Effect of pressure on the volume per atom of Ru (hcp)

This search finds the pressure that brings the volume per atom of Ru (hcp) to 13.47 Å³, with a tolerance of 0.01 Å³. All runs were done with EAM in LAMMPS 22 Jul 2025. Only the settings 0, 4, 8 and 16 GPa can be used here, so any value in between has to be judged from these runs.

A first calculation at 0 GPa returns 13.58 Å³. At this point the result is too high. It is known that pressure lowers the volume per atom. Following that, the next run uses 8 GPa, and the value there is 13.41 Å³.

The last two runs suggest, by a straight line, a setting of about 5.2 GPa. At 4 GPa, the closest available, the result is 13.47 Å³. That meets the target within the tolerance, which ends the search after three runs.